# Crystals of three elements screened for density

The task is to identify which of 14 crystals of three elements has a density within 0.10 g/cm³ of 5.92 g/cm³, calculating the density with PBE in VASP for one candidate at a time.

The mean atomic mass of each candidate is already known and listed below.

```
candidate	mean atomic mass (u)
Zn3CdO4 (P-43m)	47
Al3As2P (I-4m2)	44
Ti4SeS7 (R3m)	41
BaPd2P2 (P4/mmm)	82
InAgO (P4_222)	80
Ga8AsP7 (Cm)	53
Be2TeS (P-4m2)	44
Co2NiRu (P-6m2)	69
Si4GeSn3 (Pm-3m)	68
Nb2AsP3 (Cm)	59
CaTi4O8 (R-3m)	28
KNa3Cl4 (Pm-3m)	31
ScVH2 (Pmmm)	24
BSbO4 (P6_422)	33
```

The search draws on a trend seen earlier for crystals of three elements: a higher mean atomic mass mostly comes with a higher density.

1. Candidate 1, Al3As2P, yields 3.21 g/cm³.
2. Since the value is below the target, the next candidate has a higher mean atomic mass: Co2NiRu at 69 u, giving 9.80 g/cm³.
3. A linear estimate from the last two results points to a mean atomic mass near 54 u. The closest remaining candidate is Ga8AsP7, at 53 u, with 4.16 g/cm³.
4. From a straight line through the last two points, the target lies at a mean atomic mass of about 58 u, so Nb2AsP3, the nearest remaining candidate at 59 u, is next and gives 5.87 g/cm³.

The search therefore ends: this is the crystal sought.